**Mean nearest-neighbour distance of BP (zinc blende) as a function of biaxial strain in the (111) plane**

The aim is to find the biaxial strain in the (111) plane at which the mean nearest-neighbour distance of BP (zinc blende) equals 1.949 Å to within 0.002 Å. Calculations were performed with GFN1-xTB in tblite. Calculations are available only at -3.6, -2.4, -1.2 and 0 %.

A first run was made at 0 %. It gives 1.981 Å. It is known that stretching a crystal usually moves its atoms apart. As the value so far is too high, the next run used -1.2 % and yielded 1.964 Å.

From a straight line through the previous two runs, the target is expected at about -2.3 %. The next run was therefore made at -2.4 % and gives 1.948 Å. This is within the tolerance, and the search ends after three runs.

The complete set of runs, in the order performed, is given in the following table.

| strain (%) | mean nearest-neighbour distance (Å) |
|---|---|
| 0 | 1.981 |
| -1.2 | 1.964 |
| -2.4 | 1.948 |